The question is which of 11 crystals that contain silicon has a minimum optical phonon frequency of 55 cm⁻¹ within 6 cm⁻¹. To answer it, we calculate the minimum optical phonon frequency with optB86b-vdW in VASP 6.6.1, taking the candidates one by one. Earlier calculations provide the volume per atom for each of the candidates, and we collect these values in the table that follows.

| candidate | volume per atom (Å³) |
|---|---|
| HfNiSi (half-Heusler) | 15.885 |
| Ni2Si (antifluorite) | 12.346 |
| Ca2SiO4 (I4/mmm) | 10.680 |
| LaZnSi (P6_3/mmc) | 22.189 |
| Pd2Si (antifluorite) | 15.420 |
| TiSi (Cmmm) | 14.430 |
| SiGe3 (P3m1) | 22.857 |
| SiSn3C4 (P-43m) | 14.657 |
| Pt2Si (antifluorite) | 15.595 |
| Si3Ge (R3m) | 20.914 |
| CoSi2 (fluorite) | 12.725 |

Among crystals that contain silicon, a larger volume per atom has mostly gone together with a lower minimum optical phonon frequency in earlier results. We use this trend to decide which candidate to try next.

The first candidate is LaZnSi, and the calculation gives a minimum optical phonon frequency of 93 cm⁻¹. As the last result is too high, we pick SiGe3, whose volume per atom of 22.857 Å³ is larger, and find 56 cm⁻¹. That falls within the tolerance, so the search ends here with this crystal after two runs.